# Finding the strain along [0001] under uniaxial stress that gives Y2Zn17 (R-3m) the density we want

The question here is simple: which strain along [0001] under uniaxial stress gives Y2Zn17 (R-3m) a density of 7.364 g/cm³, to within 0.008 g/cm³? We answer it step by step with PBEsol calculations in VASP. Runs are possible at -1.2, 0, +1.2 and +2.4 %, and at no other settings in between or beyond these.

A first run at 0 % returns 7.414 g/cm³. With the value currently too high, we can use the fact that stretching a crystal usually lowers its density. This points us to +2.4 %, which gives 7.307 g/cm³.

A straight line through the last two runs reaches the target at about +1.1 %. The nearest setting available is +1.2 %, which gives 7.361 g/cm³. That is close enough to the target of 7.364 g/cm³, and we can stop.